# Target mean nearest-neighbour distance for Ni2Pt2Si3Ge (Pm): a scan over biaxial strain in the (100) plane

We seek the biaxial strain in the (100) plane for which the mean nearest-neighbour distance of Ni2Pt2Si3Ge (Pm) equals 2.3647 Å within 0.0010 Å. The calculations are done with PET-OMat-S using UPET 0.3.1. Calculations could be carried out at -1.6, -0.8, 0, +0.8 and +1.6 % and at no other settings.

We begin at 0 %. The result is 2.3723 Å. The result so far is too high. It is known that stretching a crystal usually moves its atoms apart. The next run therefore uses -0.8 %. It gives 2.3681 Å.

The last two runs suggest, on a straight line, a setting of about -1.45 %. The closest available choice is -1.6 %, which gives 2.3646 Å. This is close enough to the target value of 2.3647 Å. The search therefore ends.

The table below lists all runs described above, in the order in which they were made.

```
strain (%)	mean nearest-neighbour distance (Å)
0	2.3723
-0.8	2.3681
-1.6	2.3646
```